For Al3SbAs2 (Imm2), we vary the strain along [010] under uniaxial stress until the mean nearest-neighbour distance matches 2.502 Å to within 0.001 Å, calculated with PBEsol in Quantum ESPRESSO 7.5. No setting other than -1, 0, +1 and +2 % can be sampled.

Starting from 0 %, the calculation gives 2.490 Å. +1 % is chosen next because the value is too low and stretching a crystal usually moves its atoms apart. This run gives 2.496 Å. A linear estimate from the last two points places the target near +2.0 %. We run the closest setting, +2 %, and obtain 2.502 Å. The search is complete after three runs, since this value matches the target within the tolerance.

For reference, each run is listed below in order of execution.

```
strain (%)  mean nearest-neighbour distance (Å)
0                                         2.490
1                                         2.496
2                                         2.502
```